Runs with PBEsol in the unnamed plane-wave code are used to pin down the biaxial strain in the (001) plane at which the density of LaCeZn4 (Imm2) equals 7.356 g/cm³, to within 0.005 g/cm³. Only -1.5, -0.75, 0, +0.75 and +1.5 % are on offer as run settings.

We begin at 0 %, which gives 7.306 g/cm³. Because stretching a crystal usually lowers its density, and the current value is too low, -0.75 % is the setting to try next. It gives 7.332 g/cm³. By a linear estimate the target sits at about -1.44 %, so the next run is at the nearest available setting, -1.5 %. Result: 7.358 g/cm³. That is within the tolerance of the target, so the search stops here after three runs.

For the record, every run described above, oldest first:

```json
[
  {"strain (%)": 0, "density (g/cm³)": 7.306},
  {"strain (%)": -0.75, "density (g/cm³)": 7.332},
  {"strain (%)": -1.5, "density (g/cm³)": 7.358}
]
```